Selection by mean nearest-neighbour distance from crystals of space group Pmn2_1

This entry searches 12 crystals of space group Pmn2_1 for a mean nearest-neighbour distance of 2.44 Å within 0.03 Å, calculating one candidate at a time by PET-OMat-S in UPET 0.3.1.

The table below gives the known mean atomic mass of all candidates.

<table>
<tr><th>candidate</th><th>mean atomic mass (u)</th></tr>
<tr><td>Li3PS4</td><td>22.5</td></tr>
<tr><td>CdSO4</td><td>34.7</td></tr>
<tr><td>Ga2In4Sb3As3</td><td>99.1</td></tr>
<tr><td>VWN2</td><td>65.7</td></tr>
<tr><td>TiSiN</td><td>30.0</td></tr>
<tr><td>Ru2B3C</td><td>41.1</td></tr>
<tr><td>Nb2PdPtSi2</td><td>90.6</td></tr>
<tr><td>CoIrSi2</td><td>76.8</td></tr>
<tr><td>Sc2SiPb</td><td>81.3</td></tr>
<tr><td>AlNiPtAs</td><td>88.9</td></tr>
<tr><td>ZrHfAs4</td><td>94.9</td></tr>
<tr><td>NiIrGe</td><td>107.8</td></tr>
</table>

In earlier results for crystals of space group Pmn2_1, crystals with a higher mean atomic mass mostly had a larger mean nearest-neighbour distance. I rely on this when picking the next candidate.

1. A first calculation, for Li3PS4, gives a mean nearest-neighbour distance of 2.19 Å.
2. Since the result lies below the target, I choose a candidate with a higher mean atomic mass. It is Ru2B3C (41.1 u), and the result is 1.88 Å.
3. With Ru2B3C the value moved the wrong way, which shows that mean atomic mass is not the only factor. I carry on. Since the result lies below the target, I choose a candidate with a higher mean atomic mass. It is AlNiPtAs (88.9 u), and the result is 2.46 Å.

So this is the crystal the search was meant to find.